We look for the biaxial strain in the (100) plane at which YSc2AlN4 (C2/m) has a density of 4.635 g/cm³. A deviation of up to 0.010 g/cm³ is accepted. Each run is a PBE calculation with VASP. Runs can be done at -2, -1, 0, +1 and +2 % and nowhere else. Any answer has to come from one of these settings.

The first run, at -2 %, gives 4.787 g/cm³. The last result is too high. The relevant physics is that stretching a crystal usually lowers its density. 0 % lies on the side this suggests. Its result is 4.640 g/cm³. The result falls within the tolerance. The search is done, with two runs in total.